## Adjusting the biaxial strain in the (0001) plane to reach a target minimum optical phonon frequency in Al3GaO6 (R-3)

At which biaxial strain in the (0001) plane does the minimum optical phonon frequency of Al3GaO6 (R-3) reach 206.61 cm⁻¹? We allow a tolerance of 0.80 cm⁻¹ and find the answer with PBEsol calculations in VASP 6.6.1. Before we look for an answer, keep in mind that calculations can only be run at a fixed set of settings, namely -2, -1, 0, +1 and +2 %.

We begin at 0 %. This first run gives 211.36 cm⁻¹. This is too high. From one run alone we cannot tell which way to move, so a second run is made at -1 %. It gives 213.89 cm⁻¹. If we draw a straight line through the last two results, it meets the target at roughly +1.9 %. We take the closest available setting, +2 %, and get 204.03 cm⁻¹. The last two runs define a straight line, and that line reaches the target near +1.2 %. The closest setting on offer is +1 %. It gives 208.21 cm⁻¹. The search stops here with no match. A straight line between the results for +1 % and +2 % reaches 206.61 cm⁻¹ at about +1.4 %, but those two neighbouring settings are the nearest we can use, and neither result is within the tolerance. The closer one is +1 %, at 208.21 cm⁻¹.